# Notes on biaxial strain in the (0001) plane and the target density of states near the Fermi level of GeSb2Te4 (R-3m)

Goal for GeSb2Te4 (R-3m): find the biaxial strain in the (0001) plane that gives a density of states near the Fermi level of 0.485 states/eV per atom, to within 0.008 states/eV per atom. Runs are done in Quantum ESPRESSO 7.5 at the PBEsol level. Calculations are limited to 0, +1.5, +3 and +4.5 %.

The first setting tried is +3 %, which gives 0.455 states/eV per atom.

Too low so far, and one run does not show which way to go. A second run at +4.5 % gives 0.483 states/eV per atom. Close enough to 0.485 states/eV per atom. Stopped after two runs.